Finding the biaxial strain in the (010) plane that gives Mg3ZnO4 (Pmm2) a chosen volume per atom

The task is to find the biaxial strain in the (010) plane at which Mg3ZnO4 (Pmm2) has a volume per atom of 11.29 Å³. A deviation of 0.02 Å³ is allowed. Each run uses PET-OMat-S in UPET 0.3.1. Settings in between cannot be run. The allowed settings are -1.5, -0.75, 0, +0.75 and +1.5 %.

A first run at 0 % gives 11.50 Å³. Our value is too high. It is known that stretching a crystal usually gives it more volume. This points to -0.75 % as the next setting. With -0.75 %, the value is 11.40 Å³. A linear estimate from the last two runs points to about -1.58 %. We take the nearest setting, -1.5 %. The result is 11.29 Å³. This result matches 11.29 Å³ within the tolerance. So the search is complete.

All runs just described are gathered in the table below. Read it from top to bottom to follow the order of the work.

```
strain (%),volume per atom (Å³)
0,11.50
-0.75,11.40
-1.5,11.29
```